The question is which of 8 sheets that contain copper has a density of states near the Fermi level of 0.494 states/eV per atom, within 0.040 states/eV per atom. The density of states near the Fermi level is calculated with PBE in SIESTA 5.4.2, for one candidate at a time.

For each candidate, the mean nearest-neighbour distance is already known from earlier calculations. The following table gives these values.

```
candidate  mean nearest-neighbour distance (Å)
FeCuO4                                   1.860
CuI2                                     2.807
CuSnO2                                   2.046
CuSn5O6                                  2.157
CuBrCl                                   2.506
CuO                                      1.963
ZnCuPCl                                  2.335
FeCuCl4                                  2.431
```

Earlier results for sheets that contain copper show that those with a larger mean nearest-neighbour distance mostly have a higher density of states near the Fermi level. This guides the choice.

1. The first calculation is for FeCuO4. Its density of states near the Fermi level is 0.305 states/eV per atom.
2. The result is too low. The next candidate is CuO, with a larger mean nearest-neighbour distance of 1.963 Å. It gives 0.491 states/eV per atom.

So this crystal meets the target of 0.494 states/eV per atom. The search stops.